## Setting the density of GaInN2 (P3m1) by biaxial strain in the (0001) plane

Target: a density of 6.16 g/cm³ for GaInN2 (P3m1), within 0.01 g/cm³. Setting: biaxial strain in the (0001) plane. Method: PET-OMat-S in UPET. For this, the options are -1, 0, +1 and +2 %, with nothing outside that list.

The first run, at 0 %, gives 6.35 g/cm³. So far the result is too high, and stretching a crystal usually lowers its density. That points to +1 %, and the run there gives 6.25 g/cm³. Drawing a straight line through the last two results puts the target near +1.9 %. We run the nearest available setting, +2 %, and get 6.16 g/cm³. This result is within tolerance, and the search is done.